Search over biaxial strain in the (001) plane for NbFeO4 (P2/c). Goal: in-plane stress = -6.278 GPa within 0.600 GPa. Runs: MACE-MPA-0, MACE. Runs are available only at -2, -1, +1 and +2 %.

First run at +1 % gives 2.686 GPa. Because more stretching needs more tensile stress, a value that is too high calls for a step toward -1 %. Run at -1 %: -2.880 GPa. A line through the last two results gives about -2.2 %. Nearest setting is -2 %, result -6.028 GPa. This is within the tolerance around the target of -6.278 GPa, so the search ends here after three runs.